We search 9 crystals that contain gallium for one with a lattice thermal conductivity at 300 K of 52.33 W/(m K), within 2.00 W/(m K). Each candidate is calculated in turn with PBEsol in the unnamed plane-wave code. For each candidate the Debye temperature is already known from earlier calculations:

| candidate | elastic Debye temperature (K) |
|---|---|
| GaIn5SbP5 (Pmm2) | 277.3 |
| Ga2SbAs (P3m1) | 283.7 |
| GaIn2SbAs2 (I-4m2) | 234.2 |
| Al2Ga4Sb3As3 (P3m1) | 293.1 |
| Ga4B2Sb3As3 (P3m1) | 285.3 |
| Ga3In2Sb5 (R3m) | 221.6 |
| Ga4SbAsP2 (I-42m) | 346.8 |
| Ga2In3N5 (Imm2) | 445.8 |
| AlGaIn4N6 (P3m1) | 436.0 |

Earlier work on crystals that contain gallium shows that their lattice thermal conductivities at 300 K mostly grow with their Debye temperatures, so the Debye temperature of a candidate is a fair guide to its lattice thermal conductivity at 300 K.

We start with Ga2In3N5, which gives 57.62 W/(m K). The result is above the target. Next is Ga4SbAsP2, with a lower Debye temperature of 346.8 K, which gives 24.43 W/(m K). A straight line through the last two points reaches the target at a Debye temperature near 430.0 K. The best match left is AlGaIn4N6, with a Debye temperature of 436.0 K, which gives 53.27 W/(m K). This crystal is the one we were looking for.